This part of the data set asks which of 10 crystals of four elements has an effective electron mass of 3.29 mₑ, within 0.09 mₑ. The effective electron mass is calculated for one candidate at a time with PBE in GPAW 26.7.0.

The following table collects the band gap of the candidates, as found in earlier calculations.

| candidate | band gap (eV) |
|---|---|
| CsRb3H2Br2 (I4/mmm) | 2.79 |
| Sr2HfPbO6 (Fm-3m) | 2.42 |
| YScAlN3 (P3m1) | 0.40 |
| LuScP2O8 (I-4m2) | 4.29 |
| MgPb2SeS2 (P3m1) | 0.53 |
| HfCd2SnO6 (R3) | 1.52 |
| ZrTiGeO6 (P3m1) | 1.57 |
| LaTaSn2O6 (C2/m) | 1.66 |
| AlAuAsBr (R3m) | 0.88 |
| Zr2TiSiO8 (I-4) | 3.09 |

The choice of candidates is guided by earlier results for crystals of four elements. In these, a larger band gap has mostly come with a larger effective electron mass.

First, LaTaSn2O6 is calculated. Its effective electron mass is 0.41 mₑ.

That is below the target. The next candidate therefore has a larger band gap: LuScP2O8, at 4.29 eV, which gives 3.28 mₑ.

This crystal meets the target of 3.29 mₑ, which ends the search.